We look for the thickness of a film with (110) faces that gives HgSe (zinc blende) an ionisation energy of 5.549 eV, within 0.005 eV, using LDA calculations in GPAW 26.7.0. Before these calculations, the crystal structures were relaxed with r2SCAN. The available runs cover 4.3, 8.7, 13 and 17.4 Å and nothing in between.

The first run, at 17.4 Å, gives 5.479 eV.

The search began at one boundary of the settings, where the value proved too low. Moving to the only side left, it tries 13 Å and finds 5.503 eV.

That step went the right way but not far enough, so the next run goes further, to 8.7 Å. It gives 5.547 eV.

This result falls inside the tolerance, and the search stops here.

Here are all the runs from this search, in the order they were carried out.

| thickness (Å) | ionisation energy (eV) |
|---|---|
| 17.4 | 5.479 |
| 13 | 5.503 |
| 8.7 | 5.547 |